To find the pressure that brings the lattice parameter c of ReMoSe3S (P3m1) to 12.28 Å within 0.02 Å, runs with PBE+D3(BJ) in VASP are made at several settings. Runs could be performed at 0, 1, 2 and 4 GPa and at no other settings.

The search begins at 0 GPa, which gives 12.45 Å.

Here the value was too high, and pressure usually shortens the lattice parameters. The next setting chosen on that basis was 2 GPa, giving 12.25 Å.

The target lies between the results at 0 GPa and 2 GPa, so the next run is at 1 GPa, between the two. It gives 12.33 Å.

The search therefore ends without a match. Its closest result is 12.25 Å, obtained with 2 GPa. The target of 12.28 Å lies between the results for 1 GPa and 2 GPa, and a straight line through them would reach it at roughly 1.6 GPa.